**Screening crystals of four elements by elastic constant C33**

Using PET-OMat-S+D3(BJ) in UPET, we calculate the elastic constant C33 of 10 crystals of four elements one at a time until one reaches 81.75 GPa, within 10.00 GPa. The table lists the mean nearest-neighbour distance of every candidate, taken from earlier calculations.

| candidate | structure | mean nearest-neighbour distance (Å) |
|---|---|---|
| ZrTiCo2Sb2 | P-4m2 | 2.56 |
| Sc2AlInN4 | R-3m | 2.19 |
| Al2GaP2N | I-4m2 | 2.15 |
| ZrHfSnSe6 | P312 | 2.69 |
| AlGaCu2Te4 | I-4 | 2.57 |
| Al3In2AsP4 | R3m | 2.40 |
| Ga4TeSe2S | R3m | 2.47 |
| Cd3HgSeS3 | P3m1 | 2.56 |
| In8Te3Se3S2 | P3m1 | 2.71 |
| TiPbI3Cl3 | P3 | 2.59 |

Among crystals of four elements, a larger mean nearest-neighbour distance mostly goes with a lower elastic constant C33, according to earlier results. This guides our next pick. First we calculate ZrTiCo2Sb2, which gives an elastic constant C33 of 288.37 GPa. We need a lower value, so we choose In8Te3Se3S2, with a larger mean nearest-neighbour distance of 2.71 Å. Its result is 40.41 GPa. The last two results, on a straight line, place the target at a mean nearest-neighbour distance near 2.68 Å. ZrHfSnSe6 lies closest with 2.69 Å and gives 46.58 GPa. Too low. A smaller mean nearest-neighbour distance should help, so we try TiPbI3Cl3 (2.59 Å) and get 17.51 GPa. Against the rule of thumb, TiPbI3Cl3 leaves us further from the target, which shows the limits of the mean nearest-neighbour distance as a guide. Since the value lies below the target, we move to a smaller mean nearest-neighbour distance and take AlGaCu2Te4, at 2.57 Å. It yields 74.87 GPa. This crystal meets the requirement, and we end the search.